# The share of P replaced by As at which LiZnP (half-Heusler) reaches a chosen lattice parameter a

Using PET-OMAD-S in UPET, we calculate the lattice parameter a of LiZnP (half-Heusler) at several values of the share of P replaced by As until it reaches 5.67 Å, within 0.01 Å. Here the available settings are 0, 25, 50, 75 and 100 %, and results exist for no others.

The first run, at 100 %, gives 5.88 Å. We started at one end of the available settings, and the value there is too high. Only the settings on the opposite side can help, so the next run uses 50 % and yields 5.77 Å.

A straight line through the last two runs reaches the target at about 5 %. The nearest available setting is 0 %, which gives 5.67 Å. This is within the tolerance, so the search ends here after three runs.